I look for the biaxial strain in the (0001) plane that gives NiO (R-3m) a density of 7.00 g/cm³, within 0.01 g/cm³. Method: PBEsol, run in VASP 6.6.1. I have no settings other than 0, +1, +2 and +3 % to work with.

Starting point 0 %. Result: 7.09 g/cm³. I need to correct a value that is too high. Given that stretching a crystal usually lowers its density, the setting to try is +1 %. It yields 7.04 g/cm³.

A straight line through the last two runs reaches the target at about +1.8 %. The nearest setting available is +2 %, which gives 7.00 g/cm³. That meets the target of 7.00 g/cm³, and I end the search.